This entry searches 12 crystals of three elements for one whose effective electron mass is 0.54 mₑ to within 0.03 mₑ. Candidates are calculated one after another with rVV10, using Quantum ESPRESSO.

Earlier calculations have already provided the band gap of every candidate, summarised in the table that follows.

```json
[
  {"candidate": "B6PN5", "structure": "R32", "band gap (eV)": 1.8},
  {"candidate": "Hf3SnS8", "structure": "P-3m1", "band gap (eV)": 0.9},
  {"candidate": "MgHfAs2", "structure": "I-42d", "band gap (eV)": 1.2},
  {"candidate": "In2ICl", "structure": "Amm2", "band gap (eV)": 1.1},
  {"candidate": "GeSn3O4", "structure": "P4mm", "band gap (eV)": 0.7},
  {"candidate": "SiGeP2", "structure": "P3m1", "band gap (eV)": 0.9},
  {"candidate": "KTaO3", "structure": "cubic perovskite", "band gap (eV)": 2.2},
  {"candidate": "HfPtSi", "structure": "half-Heusler", "band gap (eV)": 1.2},
  {"candidate": "HgPbS2", "structure": "P3m1", "band gap (eV)": 0.5},
  {"candidate": "ZrHf3S8", "structure": "P-3m1", "band gap (eV)": 0.9},
  {"candidate": "PbBi2Te4", "structure": "R-3m", "band gap (eV)": 0.4},
  {"candidate": "NaYF4", "structure": "R-3m", "band gap (eV)": 6.4}
]
```

For crystals of three elements, earlier calculations indicate that where the band gap is larger, the effective electron mass is mostly larger as well. This trend steers the search. The first candidate is GeSn3O4, with a calculated effective electron mass of 0.29 mₑ. Since the result lies below the target, the next candidate should have a larger band gap. The crystal KTaO3, with 2.2 eV, gives 0.41 mₑ. To bring the result up, a crystal with a larger band gap is needed, and NaYF4, with a band gap of 6.4 eV, gives 0.55 mₑ. This meets the target of 0.54 mₑ within the tolerance, so this crystal is the match, after three runs.